### A crystal with the chosen product of resistivity and mean free path among crystals that contain ruthenium

Among 12 crystals that contain ruthenium, which one reaches a product of resistivity and mean free path of 4.7 ×10⁻¹⁶ Ω m², to within 0.2 ×10⁻¹⁶ Ω m²? Candidates are calculated one by one with PBEsol in the unnamed code.

The following table shows the Fermi velocity of the candidates, as obtained in earlier calculations.

\begin{tabular}{lr}
\hline
candidate & mean Fermi velocity (×10⁵ m/s) \\
\hline
RhRu (P4/nmm) & 5.54 \\
CuAgRu (P3m1) & 3.94 \\
PtRu2 (CdI2 type) & 5.23 \\
IrRu2 (CdI2 type) & 6.02 \\
NbAlPtRu (P4mm) & 3.93 \\
NbRuMo2 (P4/mmm) & 3.83 \\
NiIrRu2 (P3m1) & 3.95 \\
TaRu3 (Cu3Au type) & 4.91 \\
Nb2CuRu (P4/mmm) & 3.32 \\
CuRuMo2 (P4mm) & 2.57 \\
NiRhRu2 (P3m1) & 3.41 \\
RhRu (P-3m1) & 4.60 \\
\hline
\end{tabular}

Earlier results for crystals that contain ruthenium show that those with a higher Fermi velocity mostly have a smaller product of resistivity and mean free path. This guides the choice of the next candidate.

I start with NbAlPtRu, which gives 8.9 ×10⁻¹⁶ Ω m².

That is too high, so the next candidate should have a higher Fermi velocity: IrRu2, with 6.02 ×10⁵ m/s. It gives 4.2 ×10⁻¹⁶ Ω m².

A linear estimate from the last two results gives a Fermi velocity of about 5.80 ×10⁵ m/s. The closest remaining candidate is RhRu (P4/nmm) (5.54 ×10⁵ m/s). Its result is 4.1 ×10⁻¹⁶ Ω m².

Against the tendency, RhRu (P4/nmm) moved the value away from the target. Fermi velocity is clearly not all that counts. I continue. Since the value is too low, a lower Fermi velocity is needed. PtRu2 has 5.23 ×10⁵ m/s and gives 4.7 ×10⁻¹⁶ Ω m².

The search is complete after four runs, since this crystal is the one that was looked for.